### The share of P replaced by As that gives InP (zinc blende) a chosen Young's modulus

Calculations with MACE-MPA-0, run in MACE, were used to find the share of P replaced by As that brings the Young's modulus of InP (zinc blende) to 69.1 GPa, allowing a deviation of 1.0 GPa. For this question the available runs cover 0, 25, 50, 75 and 100 % only.

At 100 %, the starting point, the calculation yields 54.4 GPa. The opening run sat at the end of the available range and fell short of the target. Only one direction is left to try, so 50 % follows, with a result of 64.6 GPa. Taking a straight line through the previous two runs, the target falls at about 28 %, and the closest setting that can be used, 25 %, produces 69.6 GPa. This meets the target of 69.1 GPa within the tolerance, and the search is complete.